## Matching a target change in volume per atom among indium-doped crystals

Using PET-OMat-S in UPET, we calculate the change in volume per atom of 15 indium-doped crystals one after another until one reaches 2.8 % within 0.2 %.

The table below lists the distance to the site's neighbours of each candidate from earlier calculations.

| candidate | crystal structure | defect | mean distance to neighbours (Å) |
|---|---|---|---|
| CoSi | P2_13 | In-doped, cell of 32 atoms | 2.652 |
| MgTe | R3m | In-doped, cell of 42 atoms | 2.909 |
| GeSn3O8 | P2 | In-doped, cell of 24 atoms | 2.153 |
| MgCdSn2O6 | R3 | In-doped, cell of 40 atoms | 2.256 |
| Si3N4 | I-43d | In-doped, cell of 28 atoms | 2.084 |
| PdSe2 | Pa-3 | In-doped, cell of 24 atoms | 2.850 |
| LiSi2N3 | Cmc2_1 | In-doped, cell of 36 atoms | 2.090 |
| CaV2O5 | Pmmn | In-doped, cell of 32 atoms | 1.979 |
| Ga8SbAs7 | R3m | In-doped, cell of 48 atoms | 2.643 |
| SiSn3O8 | Cmmm | In-doped, cell of 24 atoms | 2.148 |
| Pb4Se3S | Pm-3m | In-doped, cell of 32 atoms | 3.003 |
| Si2Ge13Sn | P3m1 | In-doped, cell of 48 atoms | 2.698 |
| GeO2 | P4_2/mnm | In-doped, cell of 24 atoms | 2.103 |
| PtSi | Pnma | In-doped, cell of 32 atoms | 2.804 |
| Ga2O3 | R-3c | In-doped, cell of 40 atoms | 2.166 |

We rely on earlier results for indium-doped crystals, in which a larger distance to the site's neighbours mostly accompanies a smaller change in volume per atom, to select among the candidates.

A first calculation for In-doped MgTe gives 0.8 %. This is too low, so we turn to a crystal with a smaller distance to the site's neighbours: In-doped Ga8SbAs7, with 2.643 Å, gives 0.9 %. Since the result is too low, the next candidate has a smaller distance to the site's neighbours. For In-doped MgCdSn2O6 (2.256 Å), we obtain -0.3 %. The calculation for In-doped MgCdSn2O6 runs against the rule of thumb and moves away from the target, so factors besides distance to the site's neighbours play a role. We continue. Since the result is too low, the next candidate has a smaller distance to the site's neighbours. For In-doped CaV2O5 (1.979 Å), we obtain 2.7 %. This crystal meets the requirement, and no further candidates need checking.